One of 12 crystals that contain rhodium with a density of states near the Fermi level of 0.479 states/eV per atom, within a tolerance of 0.020 states/eV per atom, is sought. The candidates are calculated in turn with SCAN, using VASP 6.6.1. The geometries had been obtained in advance by relaxation with r2SCAN. For all candidates the mean atomic mass is known in advance. The values are given in the following table.

| candidate | structure | mean atomic mass (u) |
|---|---|---|
| Al3NiCuRh | Amm2 | 51.0 |
| HfRhGe | P-62m | 118.0 |
| Ti2Al2RhRu3 | P4/mmm | 69.5 |
| Rh3Pb2S2 | R-3m | 112.5 |
| NbRh | Pmma | 97.9 |
| Al4NiCuRhRu | Pmm2 | 54.3 |
| NiRh2Ge3 | P-3m1 | 80.4 |
| Al4CuRh | Cmmm | 45.7 |
| Al3Cu2Rh | Fmm2 | 51.8 |
| Al4CuRh5 | P4/mmm | 68.6 |
| TaAlRhRu | P4mm | 103.0 |
| AlAgPtRh | Pmmm | 108.2 |

Earlier results for crystals that contain rhodium show that those with a higher mean atomic mass mostly have a higher density of states near the Fermi level. This is used to guide the choice of candidates.

A value of 0.315 states/eV per atom results for Al3NiCuRh, the first candidate.

The value is too low. The next candidate is therefore Ti2Al2RhRu3, whose mean atomic mass is higher, at 69.5 u, and for which 0.297 states/eV per atom is obtained.

The calculation for Ti2Al2RhRu3 leads away from the target, contrary to the rule of thumb. Other factors besides the mean atomic mass must be involved, and the search is resumed. A crystal with a higher mean atomic mass is needed because the last value is too low. The choice falls on NbRh (mean atomic mass 97.9 u), which gives 0.894 states/eV per atom.

A straight line through the last two results places the target at a mean atomic mass of about 78.2 u. Of the candidates left, NiRh2Ge3 comes nearest, with 80.4 u, and it gives 0.480 states/eV per atom.

Since this value lies within the tolerance, the crystal is identified as the one that was sought, four runs having been made in all.